# Which biaxial strain in the (001) plane gives the target minimum direct gap in PbTiO3 (P4mm)

The question is what biaxial strain in the (001) plane brings the minimum direct gap of PbTiO3 (P4mm) to 1.97 eV, give or take 0.02 eV. It is settled by revTPSS calculations in VASP. Geometries come from an earlier relaxation with PBEsol. No setting other than 0, +0.5, +1 and +1.5 % can be run.

First run at 0 %: the result is 2.30 eV. +0.5 % comes next and gives 2.18 eV. The opening run, made at the end of the range, came out too high, which left only one direction to search.

A straight line through the last two runs reaches the target at about +1.38 %. The nearest available setting, +1.5 %, gives 1.98 eV. This lies close enough to the target of 1.97 eV, and the search stops after three runs.

Each run is listed below in the order it was done.

| strain (%) | minimum direct gap (eV) |
|---|---|
| 0 | 2.30 |
| 0.5 | 2.18 |
| 1.5 | 1.98 |